## Adjusting strain along [001] under uniaxial stress to reach a target mean nearest-neighbour distance in PdPtSiGe (Pmc2_1)

We want the strain along [001] under uniaxial stress at which PdPtSiGe (Pmc2_1) has a mean nearest-neighbour distance of 2.4582 Å, with a tolerance of 0.0005 Å. Each run is a PBEsol calculation in VASP. The available settings are -0.8, 0, +0.8 and +1.6 %. Values between them cannot be run.

At +0.8 %, the first run gives 2.4620 Å.

The next run uses -0.8 % and gives 2.4545 Å. This choice follows from two facts: the value so far is too high, and stretching a crystal usually moves its atoms apart.

The linear estimate from the last two runs is about -0.01 %. At 0 %, the nearest available setting, the result is 2.4585 Å.

This is within the tolerance, so the search ends.